The question is which biaxial strain in the (001) plane brings the minimum direct gap of Ga4As3P (I-42m) to 0.68 eV, within 0.01 eV. It is answered with PBE in Quantum ESPRESSO. The data set covers -4.5, -3, -1.5 and 0 % and no other settings.

Run 1 is at 0 %. The result is 0.50 eV. The first run used a setting at one end of the range. Its result was too low. Only settings on one side are left. The next run uses -1.5 % and gives 0.57 eV. Drawing a straight line through the last two results puts the target near -3.9 %. The closest setting we can use is -4.5 %. The result is 0.68 eV. That is within the tolerance. In total the search took three runs.